## Search over pressure for a target density of Co8SiGe3 (Imm2)

The target was a density of 8.644 g/cm³, within 0.030 g/cm³, for Co8SiGe3 (Imm2), to be reached by choosing the pressure. The calculations were done with MACE-MPA-0 in MACE. The calculations could be set up only at the following settings: 0, 4, 8 and 16 GPa.

At 4 GPa, the first result was 8.814 g/cm³. The last value was too high. The next setting, 0 GPa, was taken from the side indicated by the fact that pressure raises the density, and the run gave 8.665 g/cm³. The result matched the target of 8.644 g/cm³ within the tolerance, and no further runs were made.